I looked for the biaxial strain in the (100) plane at which Ni2AsP (C2/m) has a volume per atom of 13.36 Å³, allowing 0.02 Å³ either way, and used PBEsol in the unnamed plane-wave code for every run. Runs can be done at 0, +0.8, +1.6 and +2.4 % and at no other setting.

I began with a run at 0 % and got 12.98 Å³. At this point the result was too low. It is known that stretching a crystal usually gives it more volume, and that told me which side to search on. The next setting was +0.8 %, with a result of 13.10 Å³. Following a straight line through the last two runs leads to about +2.53 %. The nearest available setting, +2.4 %, gave 13.35 Å³. Since this lies within the tolerance, no further runs were needed. The search took three runs in total.